This search looks for a crystal with a net spin moment per atom outside the frozen 4f shells of 0.169 μB, within 0.040 μB, among 9 crystals that contain iron. The net spin moment per atom outside the frozen 4f shells is calculated with PBE in VASP, one candidate at a time. The table below gives the known volume per atom of each candidate. The values are taken from earlier calculations.

```
candidate             volume per atom (Å³)
Pr3Fe4RhB2 (P4/mbm)                   16.9
TmFe5Ge (Pnma)                        13.8
Tb2HoFeSn2 (Pnma)                     25.7
TmFe10Re2 (Immm)                      13.0
ErZrZnFe2 (P4_2/mnm)                  17.6
DyGa9Fe3 (C2/m)                       15.4
Sm2AlFe (Pbcm)                        22.7
Sm2Mn2Al2Fe13 (C2/m)                  13.5
PrTlFe (Pnma)                         23.9
```

For crystals that contain iron, earlier results show a trend. Where the volume per atom is larger, the net spin moment per atom outside the frozen 4f shells is mostly smaller. The choice of candidates follows this trend.

1. The first candidate is ErZrZnFe2. Its net spin moment per atom outside the frozen 4f shells comes out as 0.563 μB.
2. The value is too high. PrTlFe is calculated next, because its volume per atom of 23.9 Å³ is larger. The result is 0.678 μB.
3. For PrTlFe, the value went the wrong way. The volume per atom alone does not determine the result. The search goes on. Since the value is too high, the next crystal needs a larger volume per atom. Tb2HoFeSn2 has a volume per atom of 25.7 Å³. Its calculated value is 0.176 μB.

Its result matches the target of 0.169 μB within the tolerance. This crystal is the one sought.